Which of 11 crystals of three elements has a minimum direct gap of 1.2 eV, within 0.1 eV? We calculate the minimum direct gap for one candidate at a time with LDA in VASP 6.6.1. The structures were relaxed beforehand with r2SCAN+rVV10. The mean atomic mass is already known for each candidate.

```
candidate         mean atomic mass (u)
WMo3S8 (Pmm2)                    60.68
PbHCl2 (P2_1/c)                  69.78
Ge2TeSe (Pmc2_1)                 87.96
Ge2SeS (Pmn2_1)                  64.07
AlB2N3 (C2/m)                    15.10
ZnPbSe2 (P-6m2)                 107.63
SiHCl2 (P2_1/c)                  25.00
WMo3Te8 (Pmm2)                  124.37
WMo3Se8 (Pmm2)                   91.95
Y2Ge2Te5 (P-3m1)                106.79
Pb3SeO6 (Cmcm)                   79.66
```

Among crystals of three elements, those with a higher mean atomic mass mostly have a smaller minimum direct gap, according to earlier results. The search follows this.

We start with WMo3Te8, which gives 0.9 eV.

That is too low. So we take a crystal with a lower mean atomic mass: ZnPbSe2, at 107.63 u. It gives 0.3 eV.

ZnPbSe2 breaks the rule, since its result moved away from the target. The mean atomic mass alone does not decide. We continue. Since the value is too low, the next candidate has a lower mean atomic mass. That is Pb3SeO6, with 79.66 u. Its result is 2.0 eV.

With a straight line through the last two results, we expect the target near a mean atomic mass of 92.82 u. We take WMo3Se8 (91.95 u) and get 1.2 eV.

That matches the target of 1.2 eV. The search ends here.